The question is at which biaxial strain in the (001) plane the mean nearest-neighbour distance of NbWO4 (Cmmm) reaches 2.0163 Å, within 0.0040 Å. We answer it with PBEsol calculations in the unnamed code. The set of possible runs is limited to 0, +1.5, +3 and +4.5 %.

Starting at 0 %, the result is 1.9901 Å. The current value is too low. It is known that stretching a crystal usually moves its atoms apart. Following that, the next setting is +1.5 %, with a result of 2.0076 Å.

That went the right way without reaching the target. Going further, to +4.5 %, gives 2.0449 Å. Somewhere between +1.5 % and +4.5 % the target must be reached, so we try +3 % next and get 2.0270 Å. Between +1.5 % and +3 % there is no other setting to try, and the target of 2.0163 Å lies between their results. Neither is within the tolerance. The best we have is +1.5 %, with 2.0076 Å. A straight-line interpolation suggests the target would sit near +2.2 %.